Using PBE in Quantum ESPRESSO, runs at several settings of the biaxial strain in the (0001) plane are made until the density of MgHgSe2 (R3m) lies within 0.01 g/cm³ of 5.47 g/cm³. The available settings are limited to -1.6, -0.8, 0, +0.8 and +1.6 %.

The first run, at -0.8 %, gives 5.57 g/cm³. So far the value is too high. The next setting, 0 %, is chosen on the side indicated by the fact that stretching a crystal usually lowers its density, and it gives 5.52 g/cm³.

A straight line through the two latest runs meets the target at roughly +0.80 %. The next run is therefore at +0.8 %, the nearest available setting, giving 5.47 g/cm³. The result lies within the tolerance, so the search stops here.